## Finding a crystal with a given formation energy among crystals that contain aluminium

Among 8 crystals that contain aluminium, I look for one whose formation energy is -0.18 eV/atom within 0.04 eV/atom. Each candidate gets its own rVV10 calculation in VASP. From earlier calculations I already have the volume per atom for every candidate:

| candidate | volume per atom (Å³) |
|---|---|
| AlSb (zinc blende) | 30.7 |
| AlB2AsN2 (Cm) | 14.5 |
| AlBSeC (P3m1) | 12.8 |
| ScAl2In2N5 (R3m) | 13.7 |
| AlGaSbAs (P3m1) | 27.5 |
| AlAuO2 (P4/mmm) | 13.2 |
| Al3BN4 (P-6m2) | 12.5 |
| HfTi3AlN3 (P-6m2) | 12.2 |

For crystals that contain aluminium, earlier results link a larger volume per atom to a higher formation energy in most cases. I pick candidates with this in mind.

I start with ScAl2In2N5, which gives -0.83 eV/atom. Too low, so I move to a larger volume per atom and pick AlGaSbAs (27.5 Å³). The result is -0.21 eV/atom. With this crystal the search is complete after two runs.